### Target mean nearest-neighbour distance of TiRuS4 (Cmmm): search over the pressure

We search for the pressure that gives TiRuS4 (Cmmm) a mean nearest-neighbour distance of 2.3082 Å within 0.0020 Å. The mean nearest-neighbour distance is calculated with PBEsol in VASP. Only the settings 0, 2.5, 5, 7.5 and 10 GPa are available for calculation.

At 0 GPa, the first run yields 2.3266 Å. The search has so far given a value that is too high. We used the fact that pressure usually brings the atoms closer together to choose the next setting. That setting is 5 GPa. The result is 2.3006 Å. A straight line through the last two runs reaches the target at about 3.5 GPa. The nearest available setting is 2.5 GPa, which gives 2.3131 Å. Between 2.5 GPa and 5 GPa there is no further setting to try. The results for these two settings enclose the target of 2.3082 Å. Neither is close enough to it. The best available choice is 2.5 GPa, which gives 2.3131 Å. A linear estimate puts the target at about 3.5 GPa.